Using MACE-MPA-0 in MACE, we calculate the density of 16 crystals of space group Pmmn one by one until a value of 9.34 g/cm³, within 0.30 g/cm³, is found. The mean atomic mass of each candidate is already known and is listed below.

```json
[
  {"candidate": "Ti2CN", "mean atomic mass (u)": 30},
  {"candidate": "CaZnS2", "mean atomic mass (u)": 42},
  {"candidate": "TiNb", "mean atomic mass (u)": 70},
  {"candidate": "ZrTiGe2", "mean atomic mass (u)": 71},
  {"candidate": "CoNi", "mean atomic mass (u)": 59},
  {"candidate": "Ni3Sn", "mean atomic mass (u)": 74},
  {"candidate": "HfTiO4", "mean atomic mass (u)": 48},
  {"candidate": "ZrTiN2", "mean atomic mass (u)": 42},
  {"candidate": "Ni3Sb", "mean atomic mass (u)": 74},
  {"candidate": "NaSbSe2", "mean atomic mass (u)": 76},
  {"candidate": "NbVN2", "mean atomic mass (u)": 43},
  {"candidate": "HfTiSi2", "mean atomic mass (u)": 71},
  {"candidate": "AgRu", "mean atomic mass (u)": 104},
  {"candidate": "TiAl2N3", "mean atomic mass (u)": 24},
  {"candidate": "Pd4SiPb", "mean atomic mass (u)": 110},
  {"candidate": "MgTi2O5", "mean atomic mass (u)": 25}
]
```

The choice of candidates follows a trend from earlier results for crystals of space group Pmmn: a higher mean atomic mass mostly comes with a higher density.

As the first candidate, TiNb has a density of 6.61 g/cm³.

This is below the target, so a crystal with a higher mean atomic mass is next: AgRu, with 104 u. It gives 11.13 g/cm³.

Since the result exceeds the target, the next candidate has a lower mean atomic mass. This is Ni3Sn (74 u), which gives 9.46 g/cm³.

This matches the target of 9.34 g/cm³, so the search ends with this crystal.